**Cu6SnSb (Pmm2): strain along [001] under uniaxial stress required for a target volume per atom**

The strain along [001] under uniaxial stress is sought at which Cu6SnSb (Pmm2) has a volume per atom of 14.119 Å³, within 0.010 Å³, using calculations with PBE+D3 in VASP. Calculations are available only at -1.5, 0, +1.5 and +3 %.

A first calculation at 0 % gives 14.040 Å³. The value so far is too low. Since stretching a crystal usually gives it more volume, the next setting is +1.5 %, which gives 14.119 Å³. This is close enough to the target, and two runs suffice.